# Searching films with (010) faces for a wanted electron affinity

Using HSE06 in VASP 6.6.1, we calculate the electron affinity of 10 films with (010) faces one at a time until one comes to 3.913 eV, within 0.030 eV. The calculations start from structures that had already been relaxed with PBEsol. The table below gives the band gap for each candidate, as obtained in earlier calculations.

| candidate | crystal structure | film | band gap (eV) |
|---|---|---|---|
| AgBiO2(010) | C2/m | 8.8 Å | 2.1 |
| HfSnS3(010) | Pnma | 3.7 Å | 2.9 |
| SiGe(010) | Imm2 | 6.5 Å, H-capped | 1.5 |
| CdBiBrO2(010) | P2_1/m | 4.2 Å | 4.1 |
| Ge3SnTe4(010) | Cm | 8.4 Å | 0.8 |
| CaH2(010) | Pnma | 3.5 Å | 4.5 |
| Al2In2PN3(010) | Cm | 7.0 Å | 2.1 |
| Bi2Sb2Te3S3(010) | Cm | 4.1 Å | 2.1 |
| SnS(010) | Pnma | 4.0 Å | 1.8 |
| Ge3TeSeS(010) | Cm | 7.9 Å | 1.2 |

Previous results for films with (010) faces point to a simple trend, in which those with a larger band gap mostly have a smaller electron affinity. The choice of candidates follows this trend.

1. For the first candidate, HfSnS3(010), the calculation gives 3.833 eV.
2. To bring the result up, we choose AgBiO2(010), whose band gap is smaller at 2.1 eV. The calculation gives 3.075 eV.
3. With AgBiO2(010), the result went away from the target, contrary to the rule of thumb. Clearly the band gap is not the whole story, but we continue. To bring the result up, we choose Ge3SnTe4(010), whose band gap is smaller at 0.8 eV. The calculation gives 3.919 eV.

Its value matches the target of 3.913 eV within the tolerance, so this is the crystal the search was meant to find.